We looked for a crystal among 11 erbium-doped crystals whose change in volume per atom is 2.199 %, within 0.100 %, calculating one candidate at a time using PET-OMat-S in UPET.

Previous calculations already provide the distance to the site's neighbours for all candidates. They are collected in the table.

```json
[
  {"candidate": "Al2O3", "crystal structure": "C2/m", "defect": "Er-doped, cell of 60 atoms", "mean distance to neighbours (Å)": 2.05},
  {"candidate": "SiO2", "crystal structure": "P3_221", "defect": "Er-doped, cell of 27 atoms", "mean distance to neighbours (Å)": 2.10},
  {"candidate": "TiSi3O8", "crystal structure": "P2/m", "defect": "Er-doped, cell of 48 atoms", "mean distance to neighbours (Å)": 2.14},
  {"candidate": "TiO2", "crystal structure": "Pnma", "defect": "Er-doped, cell of 24 atoms", "mean distance to neighbours (Å)": 2.15},
  {"candidate": "Al3InO6", "crystal structure": "R3", "defect": "Er-doped, cell of 40 atoms", "mean distance to neighbours (Å)": 2.25},
  {"candidate": "HfSnO4", "crystal structure": "P-42_1m", "defect": "Er-doped, cell of 24 atoms", "mean distance to neighbours (Å)": 2.22},
  {"candidate": "ZnSnP2", "crystal structure": "I-42d", "defect": "Er-doped, cell of 32 atoms", "mean distance to neighbours (Å)": 2.65},
  {"candidate": "Sc2AlInO6", "crystal structure": "R3", "defect": "Er-doped, cell of 40 atoms", "mean distance to neighbours (Å)": 2.25},
  {"candidate": "LaAlO3", "crystal structure": "R-3c", "defect": "Er-doped, cell of 40 atoms", "mean distance to neighbours (Å)": 2.66},
  {"candidate": "IrO2", "crystal structure": "P4_2/mnm", "defect": "Er-doped, cell of 24 atoms", "mean distance to neighbours (Å)": 2.16},
  {"candidate": "GaAs", "crystal structure": "I-4m2", "defect": "Er-doped, +3% biaxial strain in the (001) plane, cell of 32 atoms", "mean distance to neighbours (Å)": 2.73}
]
```

Earlier data on erbium-doped crystals point the way here. Those with a larger distance to the site's neighbours mostly show a smaller change in volume per atom.

First in line is Er-doped GaAs. Its change in volume per atom is 1.540 %. The result lies below the target. We therefore moved to a smaller distance to the site's neighbours and tried Er-doped LaAlO3 (2.66 Å), which gives -0.852 %. The result for Er-doped LaAlO3 moved away from the target, against the rule of thumb, so the distance to the site's neighbours is not all that matters. The search continues. Since the value is too low, the next candidate should have a smaller distance to the site's neighbours. That is Er-doped Al3InO6, at 2.25 Å, and it yields 0.298 %. The value falls short, which points to a crystal with a smaller distance to the site's neighbours. Next is Er-doped Al2O3 (2.05 Å), giving 2.241 %. This crystal meets the target of 2.199 % and is the one we wanted. The search took four runs.